### Biaxial strain in its plane as a means of setting the work function of Ti3SnSe8 (single layer)

The aim is to find the biaxial strain in its plane at which Ti3SnSe8 (single layer) has a work function of 5.262 eV, to within 0.006 eV. Calculations were carried out with PBEsol in VASP. Only the following settings can be computed: -2, -1, 0, +1 and +2 %.

The search begins at -2 %, where the result is 5.250 eV.

With the first run at the outermost setting and its value too low, only settings on the opposite side are left to consider. The next run, at 0 %, gives 5.283 eV.

According to a straight line through the last two values, the target should be met at roughly -1.3 %. The run at -1 %, the nearest setting available, gives 5.265 eV.

This result is close enough to the target, within the stated tolerance, and the search ends at this point.